**Searching crystals with the wurtzite structure for a wanted minimum direct gap**

Here the candidates are 13 crystals with the wurtzite structure, and the target is a minimum direct gap of 1.13 eV within 0.20 eV. We compute it with r2SCAN+D3(BJ) in VASP 6.6.1 for one crystal at a time. Previous calculations have already given the mean nearest-neighbour distance of all candidates, summarised below.

| candidate | mean nearest-neighbour distance (Å) |
|---|---|
| CdS | 2.535 |
| GaSb | 2.638 |
| BeS | 2.098 |
| MgO | 1.959 |
| CuI | 2.583 |
| AlSb | 2.662 |
| AlN | 1.881 |
| GaN | 1.944 |
| ZnSe | 2.441 |
| ZnO | 1.968 |
| CdTe | 2.824 |
| MgTe | 2.780 |
| ZnTe | 2.631 |

Earlier results for crystals with the wurtzite structure show that those with a larger mean nearest-neighbour distance mostly have a smaller minimum direct gap. We use this to decide which candidate to try next.

1. We start with GaN and obtain 2.37 eV.
2. The value exceeds the target, so BeS, with a larger mean nearest-neighbour distance of 2.098 Å, comes next and gives 5.66 eV.
3. This is a step in the wrong direction: BeS moved away from the target even though the mean nearest-neighbour distance suggested otherwise. We carry on. To bring the value down toward the target, we pick a crystal with a larger mean nearest-neighbour distance, namely CdTe with 2.824 Å. It yields 1.25 eV.

That makes it the crystal we set out to find.